**TiAl3 (I4/mmm): reaching a target transverse strain by varying the strain along [110] under uniaxial stress**

For TiAl3 (I4/mmm), we look for the strain along [110] under uniaxial stress that brings the transverse strain to 0.095 %, allowing a tolerance of 0.020 %. Each run is a PBEsol calculation in the unnamed plane-wave code. Keep in mind that runs are possible at -2, -1, +1 and +2 % and at no other settings.

We begin at +2 %, which gives −0.210 %.
We know that a crystal that is stretched in one direction usually shrinks across it. With the current value too low, this points to −1 % as the next setting, and the run there gives 0.107 %.
With this, the target of 0.095 % is met within the tolerance, and we stop.
By interpolation between the runs, the exact value 0.095 % corresponds to about −0.89 %.